At which share of In replaced by Sc does the density of InCuO2 (R-3m) come to 6.464 g/cm³, within 0.090 g/cm³? We answer this with PBEsol calculations in the unnamed plane-wave code. We can run the calculation at 0, 33.3, 66.7 and 100 %, and at no other setting.

The first run is at 33.3 %. It gives 5.831 g/cm³. The result falls short of the target. We need a second point to see the trend. At 66.7 %, the value is 5.257 g/cm³.

The value moved away from the target. So we switch sides and run at 0 %. The result is 6.404 g/cm³. This matches the target of 6.464 g/cm³ within the tolerance. The search ends after three runs.